We search for the share of Ga replaced by In that sets the band gap of GaS (single layer) to 1.70 eV within 0.03 eV. Each run uses LDA in SIESTA 5.4.2. All structures had been relaxed with PBE before these calculations. Calculations are available only at 0, 25, 50, 75 and 100 %.

At 75 %, the first calculation yields 1.63 eV. This is below the target. We probe a second setting, 100 %, to find the trend. The result is 1.62 eV. The change moved away from the target. The next run is on the opposite side, at 50 %. This yields 1.80 eV. Settings 50 % and 75 % are adjacent, and their results enclose the target of 1.70 eV. Neither is within the tolerance. The search therefore ends without a match. The nearest result is 1.63 eV, obtained with 75 %. Interpolation suggests about 65 %.